## Finding a crystal with a given electron affinity among films with (11-20) faces

The question was which of 9 films with (11-20) faces had an electron affinity of 4.065 eV, within 0.030 eV. We calculated the electron affinity one candidate at a time, with r2SCAN in the unnamed code. We did not relax the structures in these runs. That had been done beforehand with LDA.

From earlier calculations we already had the band gap of each candidate, listed below.

```
candidate         crystal structure             film  band gap (eV)
In4As3N(11-20)                  R3m            8.1 Å           0.89
SiGe3(11-20)                    R3m  9.8 Å, H-capped           1.26
Zr2SN2(11-20)              P6_3/mmc            3.6 Å           1.32
Ga2AsP(11-20)                   R3m            7.8 Å           1.30
MgSnTeS(11-20)                  R3m           10.1 Å           0.81
Al2InBSb4(11-20)                R3m            8.4 Å           0.74
Hg2AsI(11-20)                   R3m            8.9 Å           1.54
MgSnN2(11-20)                   R3m            6.7 Å           0.69
Ga5AsP2N2(11-20)                R3m            5.4 Å           1.02
```

For films with (11-20) faces, earlier results suggested that when the band gap was larger, the electron affinity was mostly smaller. That steered the choice.

The first candidate was Ga5AsP2N2(11-20), and its electron affinity came out as 4.364 eV. That was too high, so the next crystal had a larger band gap. It was Ga2AsP(11-20), with 1.30 eV, and it gave 4.064 eV. This was the crystal we wanted, so we stopped there.